### Choice of thickness of a film with (10-11) faces for a target mean nearest-neighbour distance of Ir3W (P6_3/mmc)

The mean nearest-neighbour distance of Ir3W (P6_3/mmc) should reach 2.671 Å, within 0.002 Å. The thickness of a film with (10-11) faces needed for this is found by PET-OMat-S calculations in UPET. Calculations are available only at 6.4, 9.7, 12.9 and 16.1 Å.

The first run, at 9.7 Å, gives 2.660 Å.

Too low, and the direction is not yet known. A probe at 12.9 Å gives 2.671 Å.

The result is within tolerance, which ends the search after two runs.